Which strain along [0001] under uniaxial stress gives Al2O3 (R-3) the wanted density

The target was a density of 3.926 g/cm³ for Al2O3 (R-3), within 0.004 g/cm³, reached by varying the strain along [0001] under uniaxial stress. The calculations used rigid-ion Morse in LAMMPS. Runs were possible only at -1, 0, +1 and +2 %.

At +2 %, the first run gave 3.871 g/cm³.

The value so far was too low. Since stretching a crystal usually lowers its density, the next run used +1 %, which gave 3.898 g/cm³.

From a straight line through the last two points, the target lay at about 0.0 %. A run at the nearest available setting, 0 %, returned 3.925 g/cm³.

That met the target of 3.926 g/cm³ within the tolerance, which closed the search.